Task: among 14 crystals that contain nitrogen, identify one whose elastic constant C44 is 193 GPa to within 5 GPa. The elastic constant C44 is obtained with PBEsol calculations in the unnamed code, one crystal at a time. From earlier calculations, the volumes per atom of the candidates are as follows.

| candidate | volume per atom (Å³) |
|---|---|
| Mo2AsN (P-6m2) | 12.610 |
| Cu3N (ReO3 type) | 13.336 |
| ZrV3N4 (Pm-3m) | 9.443 |
| TaMoN (P3m1) | 12.654 |
| YSc2InN4 (I4/mmm) | 12.381 |
| Nb4Ru2CN (P-3m1) | 13.463 |
| AlGa2N3 (I-4m2) | 11.071 |
| TiAlN2 (P-4m2) | 11.255 |
| Y3ScIn4B4N12 (P3m1) | 12.425 |
| Y4InN5 (R-3m) | 13.937 |
| NbAuN2 (R-3m) | 13.074 |
| Ti4C3N (Pm-3m) | 9.725 |
| Zr2TiNbN4 (P-6m2) | 10.805 |
| HfCuN2 (P3m1) | 11.499 |

For crystals that contain nitrogen, earlier results show the elastic constant C44 is mostly lower where the volume per atom is larger. That points the way.

1. First, Nb4Ru2CN: 64 GPa.
2. Too low, so Ti4C3N is tried next, with its smaller volume per atom of 9.725 Å³. Result: 195 GPa.

That is close enough to the target, so this crystal is the answer.